### A wanted shear modulus among crystals of space group Pmm2

Question: which of 12 crystals of space group Pmm2 reaches a shear modulus of 30 GPa, within 3 GPa? Candidates are taken one by one and calculated with r2SCAN in VASP 6.6.1. Earlier calculations give the following values of mean nearest-neighbour distance for the candidates.

| candidate | mean nearest-neighbour distance (Å) |
|---|---|
| In4Sb3P | 2.70 |
| TiNbN2 | 2.18 |
| Hg4Te3S | 2.72 |
| AlGaIn2Sb2As2 | 2.59 |
| LuZrHf2 | 3.17 |
| Cd4Te3S | 2.70 |
| In4SbP2N | 2.41 |
| GaInAsP | 2.46 |
| BaCaHf2O6 | 2.17 |
| Ga4As3P | 2.41 |
| Ga4SbAs3 | 2.48 |
| Cd4TeSe3 | 2.68 |

Among crystals of space group Pmm2, a larger mean nearest-neighbour distance has mostly gone with a lower shear modulus in earlier results. The search uses this to pick candidates.

First calculated: BaCaHf2O6, giving 87 GPa. The result is too high. We move to a crystal with a larger mean nearest-neighbour distance, GaInAsP (2.46 Å), which gives 40 GPa. The linear estimate from the last two results is a mean nearest-neighbour distance of about 2.52 Å. The closest remaining candidate is Ga4SbAs3 (2.48 Å). It gives 44 GPa. The result for Ga4SbAs3 moved away from the target, against the rule of thumb. So mean nearest-neighbour distance alone does not settle it, and the search goes on. Since the value lies above the target, we take AlGaIn2Sb2As2, whose mean nearest-neighbour distance is larger at 2.59 Å. Its result is 31 GPa. That matches the target 30 GPa within the tolerance, and the search ends after four runs.